For H4C8N (P-1), the volume per atom is to reach 8.75 Å³, within 0.08 Å³. The pressure needed for this is found with r2SCAN+D3(BJ) calculations in the unnamed code. The calculations cover only the settings 0, 2, 3 and 4 GPa.

The first setting is 2 GPa. It gives 9.05 Å³. So far the value is too high. It is known that pressure lowers the volume per atom. The search therefore moves to 4 GPa, which gives 8.52 Å³. A straight line through the last two points crosses the target at about 3.1 GPa. The run at 3 GPa, the nearest setting, gives 8.76 Å³. With 8.76 Å³ at 3 GPa, the target of 8.75 Å³ is reached.